For H2C9S2N2Cl2 (P-1), the pressure is sought at which the band gap equals 1.35 eV within a tolerance of 0.01 eV. The band gap is calculated with mBEEF using VASP. Prior to these calculations, the structures had been relaxed with HSE06+D3. Calculations are available only at 0, 0.5, 1, 1.5 and 2 GPa.

Starting at 0 GPa, the calculation gives 1.53 eV. A value that is too high at the very edge of the range leaves only one direction open. Accordingly, 1 GPa is tried next, with a result of 1.40 eV. A straight line through the two most recent results suggests the target near 1.38 GPa. The closest available setting is at 1.5 GPa, and there the value is 1.38 eV. A straight line through the last two runs reaches the target at about 2.25 GPa. The nearest available setting lies at 2 GPa, where the result is 1.35 eV. The result meets the target of 1.35 eV within the tolerance, so the search stops after four runs.